### Screening the effective hole mass of crystals of four elements

The question is which of 11 crystals of four elements has an effective hole mass of 1.60 mₑ, within 0.10 mₑ. The effective hole mass is calculated with PBE in VASP 6.6.1, one candidate at a time.

The following table collects the band gap of each candidate from earlier calculations.

| candidate | structure | band gap (eV) |
|---|---|---|
| KSn2BiO6 | Amm2 | 0.948 |
| KLiTe2H2 | Pm | 2.306 |
| Zn2Cd2SeS3 | Pm | 0.870 |
| Li2AsPSe4 | P1 | 0.648 |
| Al2In4As3P3 | P3m1 | 0.407 |
| YTaPb2O6 | Amm2 | 2.841 |
| ZnSnTeSe | P3m1 | 0.425 |
| Tl2CdSe2O6 | R-3m | 3.069 |
| Al3In2As3P2 | R3m | 0.749 |
| Mg4HfGeO8 | P3m1 | 3.378 |
| CsLiTeO4 | I-4 | 2.851 |

Among crystals of four elements, a larger band gap mostly goes with a larger effective hole mass, according to earlier results. The search uses this trend to pick the next candidate.

The first candidate is YTaPb2O6, with an effective hole mass of 0.77 mₑ. A value that is too low calls for a larger band gap, so Mg4HfGeO8, whose band gap is 3.378 eV, is calculated next, giving 3.11 mₑ. Joining the last two points by a straight line gives about 3.031 eV as the band gap for the target. Among those left, Tl2CdSe2O6 at 3.069 eV is nearest, with a result of 1.59 mₑ. This is the crystal that matches 1.60 mₑ, found after three runs.